Which of 8 crystals of space group P6_3/mmc has a density of states near the Fermi level of 0.404 states/eV per atom, to within 0.010 states/eV per atom? We calculate the density of states near the Fermi level with PW91 in GPAW 26.7.0, one candidate at a time. We start from the mean atomic mass of the candidates, known in advance and given in the following table.

```
candidate,mean atomic mass (u)
Pd2Ge,95.2
Al,27.0
TiGe,60.2
Li2AgP,38.2
ReC2,70.1
ReB2,69.3
Pt2Ge,154.3
TaGe,126.8
```

For crystals of space group P6_3/mmc, earlier results suggest that mean atomic mass and density of states near the Fermi level mostly rise together. A candidate with a higher mean atomic mass is therefore likely to have a higher density of states near the Fermi level, and we choose accordingly. Starting with Pd2Ge, we obtain 0.563 states/eV per atom. Too high, then, and so the next candidate should have a lower mean atomic mass. We take ReB2 (69.3 u) and find 0.217 states/eV per atom. A straight line through the last two results puts the target at a mean atomic mass of about 83.3 u. Among the crystals left, ReC2 comes nearest, with 70.1 u, and it gives 0.397 states/eV per atom. That is close enough to the target of 0.404 states/eV per atom, so this crystal is our answer.